# The share of Al replaced by Sn needed for a chosen density of states near the Fermi level in Ta3Al5 (Pmmm)

The question is at which share of Al replaced by Sn the density of states near the Fermi level of Ta3Al5 (Pmmm) reaches 0.56 states/eV per atom, within 0.01 states/eV per atom. We answer it with PBE calculations in VASP 6.6.1. Only 0, 5, 10 and 20 % are possible settings for a run here.

Run one, at 0 %: 0.49 states/eV per atom. The first run used a setting at the end of the range. Its result was too low. Only settings on one side remain. The next run uses 10 %. It gives 0.53 states/eV per atom. The linear estimate from the last two runs is about 17.5 %. The nearest setting we can use is 20 %: 0.58 states/eV per atom. So the search ends without a match. 10 % and 20 % are adjacent settings that bracket 0.56 states/eV per atom, but neither is close enough. Of the two, 20 % is closer, giving 0.58 states/eV per atom. A linear estimate puts the crossing at about 16.0 %.